Search over biaxial strain in the (001) plane for Si5GeSnC5 (Cm). Target volume per atom: 16.51 Å³ within 0.05 Å³. Each run is a PBEsol calculation in the unnamed plane-wave code. Calculations can be done for -2, -1, 0, +1 and +2 % and for no other settings.

At 0 %, the first calculation gives 16.76 Å³. Stretching a crystal usually gives it more volume. The value so far is too high. So −1 % is tried next. It gives 16.50 Å³. The target was 16.51 Å³. This result is within the tolerance. No further runs are needed.